**Search of crystals of space group C2/m for a wanted mean nearest-neighbour distance**

Among 15 crystals of space group C2/m, one with a mean nearest-neighbour distance of 2.51 Å, within 0.03 Å, was to be found. Candidates were calculated one at a time with r2SCAN+rVV10 in the unnamed plane-wave code.

Below, each candidate is given with its mean atomic mass, which was known in advance.

```
candidate,mean atomic mass (u)
TaCo5,79
Ta8Nb2Ge5,133
Mg4ZrHfO8,35
GePb3Se4,126
Ta8Nb2B5,112
V2Mn2O7,29
ZrHfSe4,98
CoRu5Sn6,106
Ba2SiN2Cl2,57
TaCu5,83
Ta8Nb2C5,113
Ta8Nb2Si5,118
Nb4Ag2O11,45
PtWSe2S2,100
ZrSeS,67
```

Earlier results for crystals of space group C2/m show that those with a higher mean atomic mass mostly have a larger mean nearest-neighbour distance, and this was used to guide the choice of candidates.

The search was started with Nb4Ag2O11, which gave 1.89 Å. To bring the result up, Ta8Nb2Si5 was taken next, as its mean atomic mass of 118 u is higher. It gave 2.54 Å. This crystal is therefore the one that was looked for, and the search was ended there.